Target: a minimum direct gap of 1.719 eV ± 0.009 eV for Pt4SeS7 (single layer). The setting varied is biaxial strain in its plane, and each run is a PBE calculation in GPAW. The available settings are limited to 0, +0.5, +1 and +2 %.

The search begins at 0 %, which yields 1.799 eV. The first run used a setting at one end of the available range, and its value was too high. Only settings on one side therefore remain, and the next is +1 %, which gives 1.717 eV.

The result falls within the tolerance, which completes the search. Between the runs, an interpolated estimate for exactly 1.719 eV is +0.976 %.